Which of 10 crystals of four elements has a band gap of 4.219 eV, to within 0.100 eV? To answer this, the band gap is calculated for one candidate at a time, with evGW0@r2SCAN in VASP. The calculations use structures that had previously been relaxed with HSE06.

The table below gives the mean atomic mass of each candidate, which is known in advance.

| candidate | structure | mean atomic mass (u) |
|---|---|---|
| ZrSnPb2O6 | P4/mmm | 72.03 |
| ZrHf2SiC4 | P3m1 | 65.54 |
| Ga2BAs2P | Imm2 | 55.18 |
| Zr2HfTiO8 | Cmm2 | 44.73 |
| ZnCu2SiTe4 | I-42m | 91.37 |
| SiGeSn2O8 | I-4m2 | 38.84 |
| ZrGe2SnO6 | P4/mmm | 45.12 |
| MgGa2SiAs4 | Ama2 | 61.44 |
| BaSrTi2O6 | Pmm2 | 41.67 |
| YCuSeO | P4/nmm | 61.86 |

Within crystals of four elements, earlier calculations suggest that a higher mean atomic mass usually comes with a smaller band gap. That tendency guides which candidate is tried next.

First, ZrHf2SiC4 is calculated, giving 1.559 eV. Since the value falls short of the target, the next candidate should have a lower mean atomic mass. This is SiGeSn2O8, at 38.84 u, which yields 4.466 eV. From the last two results, a straight line suggests a mean atomic mass of about 41.11 u. The remaining candidate closest to this is BaSrTi2O6 (41.67 u), giving 4.276 eV. This is the crystal that was sought, so the search stops after three runs.